### Screening crystals that contain aluminium for a target elastic constant C44

Among 13 crystals that contain aluminium, we seek one with an elastic constant C44 of 111 GPa (within 4 GPa). Candidates are calculated singly, with PBEsol in the unnamed code, until one meets this.

The following table shows the volume per atom of the candidates, as found in earlier calculations.

| candidate | structure | volume per atom (Å³) |
|---|---|---|
| BeAl2SiP4 | I-42m | 18.467 |
| AlNiAg2 | F-43m | 14.463 |
| Sc3Al3Ga2Ir | P-62m | 17.275 |
| Y3AlN4 | R-3m | 12.812 |
| Al3CoNiRu | P4mm | 12.118 |
| Al2AsP | P-4m2 | 21.610 |
| Al3BiAs2 | I-4m2 | 25.577 |
| NbAlMo2 | P4/mmm | 15.779 |
| AlAgHg2Te4 | I-42m | 32.102 |
| Al2GaIn2As5 | R3m | 24.870 |
| ScAlIn2O6 | R3 | 11.283 |
| ScAlBi2O6 | P-6m2 | 13.646 |
| Ba2TaAlO6 | P4/mmm | 12.694 |

Since earlier results for crystals that contain aluminium show the elastic constant C44 mostly to be lower when the volume per atom is larger, the candidates are chosen with this in mind.

The search begins with Al2GaIn2As5, for which the calculation gives 30 GPa.

The result is below the target. We therefore move to a smaller volume per atom and take Al3CoNiRu (12.118 Å³), which gives 126 GPa.

Assuming a straight line through the last two results gives an estimated volume per atom of 14.111 Å³. Of the candidates still open, AlNiAg2, with 14.463 Å³, is closest. It gives 48 GPa.

The last two results, taken on a straight line, point to a volume per atom of about 12.569 Å³. We therefore take Ba2TaAlO6, whose volume per atom of 12.694 Å³ is nearest, and obtain 124 GPa.

From the last two results, a straight line suggests a volume per atom of about 12.997 Å³. The remaining candidate closest to this is Y3AlN4 (12.812 Å³), giving 112 GPa.

Since this agrees with 111 GPa, the crystal sought has been found, after five runs.